The aim is to identify one of 11 crystals of space group Pa-3 with a band gap of 4.17 eV, accurate to 0.20 eV, and PBE calculations in SIESTA are carried out candidate by candidate. Structural relaxation preceded the calculations and was performed with PBEsol. For all candidates the mean atomic mass is available in advance, as the following table shows.

```
candidate	mean atomic mass (u)
NiAs2	70
ScHO2	19
ZnSe2	74
FeS2	40
NiP2	40
CdSe2	90
InHO2	37
NiS2	41
PdSe2	88
AlHO2	15
NiSe2	72
```

Earlier results for crystals of space group Pa-3 show that those with a higher mean atomic mass mostly have a smaller band gap, and this trend guided the choice of candidates.

The first calculation, for NiS2, returns 0.00 eV.

As the result falls short of the target, the search turns to a crystal with a lower mean atomic mass, namely AlHO2 (15 u), and obtains 5.48 eV.

A straight line through the last two points indicates a mean atomic mass of about 21 u, and ScHO2, whose mean atomic mass of 19 u is the nearest among the rest, returns 4.09 eV.

This crystal is therefore the one that was sought, and the search ended there.